We want the strain along [11-20] under uniaxial stress at which AlAgS2 (P3m1) has a volume per atom of 18.39 Å³, to within 0.01 Å³. To find it we run r2SCAN in VASP at several settings. Runs are possible only at -1, -0.5, 0, +0.5 and +1 %.

We start at 0 % and get 18.29 Å³. Our last value was too low, and since stretching a crystal usually gives it more volume, we know where to look next. The run at +1 % gives 18.38 Å³. That is within the tolerance, so the search ends here.